# Target band gap: a search among crystals of three elements

Which of the 12 crystals of three elements has a band gap of 5.767 eV, to within 0.300 eV? The band gap is calculated for one candidate at a time with HSE06@PBE in GPAW. Before these calculations, all structures had been relaxed with PBEsol.

The table below gives the known mean atomic mass of every candidate.

```
candidate,mean atomic mass (u)
GaIn2P3 (Cm),65.38
Mg3AsP (P3m1),35.76
Ga2CdSe4 (P1),81.11
MgZnO2 (C2),30.42
RbAlF4 (P4/mbm),31.41
NbAsO4 (Cmmm),38.64
ZnBeS2 (P3m1),34.63
ZnCdSe2 (R3m),83.93
LaYO3 (P-3m1),55.16
GeSn6C5 (R3),70.41
InB5As6 (Cm),51.53
Cs2GeF6 (P-3m1),50.27
```

Earlier results for crystals of three elements show that those with a higher mean atomic mass mostly have a smaller band gap, and this guides the choice of the next candidate. For the first candidate, ZnCdSe2, the result is 1.593 eV. The last result is short of the target, so the search moves to LaYO3, which has a lower mean atomic mass (55.16 u). It returns 5.726 eV. This crystal meets the target of 5.767 eV, which concludes the search after two runs.